At what pressure does the minimum direct gap of ZrHfPb2O6 (R3m) reach 2.976 eV, within 0.004 eV? Calculations with PBE in VASP answer this. Only a limited set of settings is available. It consists of 0, 1.5, 3 and 6 GPa.

The first run, at 3 GPa, gives 3.020 eV. That is too high. One run does not show which way to go. So a second run follows at 6 GPa. It gives 2.978 eV. That is close enough to 2.976 eV. The search stops after two runs.